This search looks for the strain along [010] under uniaxial stress that gives FeNiPdPt (Pmmm) a volume per atom of 13.118 Å³, allowing 0.005 Å³. All runs are done in VASP with PBEsol. The settings at which a run can be performed are -1, 0, +1 and +2 %, and no intermediate values are available.

A first calculation at 0 % gives 13.045 Å³.

With the result too low, the search turns to the side indicated by physics: stretching a crystal usually gives it more volume. Accordingly, +2 % is run next and returns 13.116 Å³.

This meets the target of 13.118 Å³ within the tolerance, and the search is complete after two runs.